**Which strain along [001] under uniaxial stress gives Ba2TiSnO6 (P4/mmm) the wanted volume per atom**

We searched for the strain along [001] under uniaxial stress that gave Ba2TiSnO6 (P4/mmm) a volume per atom of 13.573 Å³, within 0.008 Å³. The calculations used r2SCAN in VASP. The answer had to come from runs at -0.75, 0, +0.75 and +1.5 %. Those were the only settings allowed.

We started at -0.75 %. The result was 13.419 Å³. Stretching a crystal usually gives it more volume. The value so far was too low, so this fixed the side to search. We ran +0.75 % and obtained 13.518 Å³.

A straight line through the last two runs reached the target at about +1.58 %. The nearest available setting was +1.5 %. It gave 13.569 Å³. That fell within the tolerance. No further run was needed.

For reference, every run is listed below in the order it was made.

```
strain (%),volume per atom (Å³)
-0.75,13.419
0.75,13.518
1.5,13.569
```